At which strain along [001] under uniaxial stress would the uniaxial stress of KNaAl2Te4 (I422) come to −1.08 GPa, within 0.20 GPa? We answered this with r2SCAN runs in the unnamed code. The available runs covered -3, -1.5, +1.5 and +3 % and no other settings.

We started at −3 %, which gave −2.06 GPa. The result so far was too low. It is known that more stretching needs more tensile stress, so +1.5 % was chosen next and gave 1.01 GPa.

From a straight line through the last two points, the target lay at about −1.6 %. The run at −1.5 %, the nearest setting, gave −1.02 GPa. The value was within the tolerance, which ended the search.